Search over share of As replaced by P for a chosen effective hole mass of AlInAs2 (P-4m2)

The aim was to find the share of As replaced by P at which the effective hole mass of AlInAs2 (P-4m2) reached 0.113 mₑ, within 0.007 mₑ. Calculations with PBEsol in GPAW were used. Runs were possible only at 0, 25, 50, 75 and 100 %.

The first run, at 100 %, gave 0.245 mₑ.
The search opened at an extreme setting. The value there exceeded the target, so the next run moved inward to 50 %, which yielded 0.178 mₑ.
A straight line through the last two runs reached the target at about 1 %. The nearest available setting, 0 %, gave 0.111 mₑ.
This was close enough to 0.113 mₑ to end the search. In total it took three runs.

The table below records every run from this study in the order it was carried out.

```
share replaced (%),hole mass (mₑ)
100,0.245
50,0.178
0,0.111
```